The goal here is to find, among 8 sheets that contain gallium, a crystal with a minimum direct gap of 1.420 eV, within 0.060 eV. Each candidate is calculated separately with r2SCAN+D3(BJ)-ATM in the unnamed code. The mean nearest-neighbour distance of each candidate is known from earlier calculations and is listed below.

| candidate | form | mean nearest-neighbour distance (Å) |
|---|---|---|
| GaInTe2 | 2 layers | 2.685 |
| GaInTeS | turned 180°, S over a hollow | 2.588 |
| GaTeCl | 2 layers | 2.330 |
| Ga2TeSe | 2 layers | 2.497 |
| GaS | 2 layers | 2.327 |
| GaSe | 2 layers | 2.445 |
| Al2GaInTeSe3 | 4 layers | 2.491 |
| Li3AlGa2S6 | 2 layers | 2.318 |

Earlier results for sheets that contain gallium show that those with a larger mean nearest-neighbour distance mostly have a smaller minimum direct gap. We use this to guide the choice of the next candidate.

First, we calculate Li3AlGa2S6. The result is 2.932 eV. Too high. The next choice is GaInTeS, with a larger mean nearest-neighbour distance of 2.588 Å, and it yields 1.414 eV. Since this is close enough to 1.420 eV, we have found the crystal and stop here after two runs.